Task: among 15 crystals that contain silicon, find one with an electronic permittivity of 3.574, within 0.200. I compute one candidate at a time, using PBEsol in the unnamed code.

The minimum direct gap of every candidate is already known from earlier calculations. I list them here.

| candidate | minimum direct gap (eV) |
|---|---|
| SiC (wurtzite) | 3.86 |
| Sc2Si2O7 (P2_1/m) | 4.65 |
| Si7SnC8 (Pm) | 1.49 |
| Cd2SiGeO6 (R3) | 2.17 |
| SiO2 (P6_522) | 5.89 |
| CdSiO3 (R-3) | 2.61 |
| Mg2SiGeN4 (Pc) | 3.61 |
| Ti2SiGeO8 (I-4m2) | 2.83 |
| Zr3Si3N8 (P-6) | 2.07 |
| ThSiO4 (I4_1/amd) | 5.07 |
| Sc2SiSnO7 (Cm) | 4.10 |
| Mg4TiSiO8 (F-43m) | 4.69 |
| Ge2SiN4 (R3m) | 1.91 |
| Si13Sn (R3) | 1.29 |
| Zn4SiSnO8 (F-43m) | 1.38 |

Previous results for crystals that contain silicon link minimum direct gap and electronic permittivity. Those with a larger minimum direct gap mostly have a lower electronic permittivity, and I choose on that basis.

Starting with Mg2SiGeN4: 4.718.

Too high. Moving to a larger minimum direct gap, the next choice is Sc2SiSnO7 (4.10 eV), which yields 3.780.

That is above the target. Next is Sc2Si2O7, with a larger minimum direct gap of 4.65 eV. Result: 3.783.

The result for Sc2Si2O7 moved away from the target, against the rule of thumb. So the minimum direct gap is not all that counts. I continue. With the result too high, Mg4TiSiO8 follows, having a larger minimum direct gap of 4.69 eV. It gives 3.493.

So this is the one, and I stop here.